**Finding the biaxial strain in its plane at which Sb2Te2Se (single layer) reaches a chosen band gap**

Calculations with HSE06@PBE in GPAW 26.7.0 are used to find out which biaxial strain in its plane brings the band gap of Sb2Te2Se (single layer) to 0.98 eV, to within 0.02 eV. For the relaxation of the crystal structures, PBEsol was used, a different method from the one behind these values. It should be kept in mind that runs are possible only at 0, +1, +2 and +4 %.

The first run, at 0 %, gives 1.32 eV.

Since the first result was too high and it came from the setting at the very end of the range, the search had to move in the only direction left. This led to +1 %, which gave 1.23 eV.

Drawing a straight line through the last two results puts the target at about +3.8 %. The closest available setting is +4 %, and there the value is 0.98 eV.

The result is within the tolerance, so the search is complete after three runs.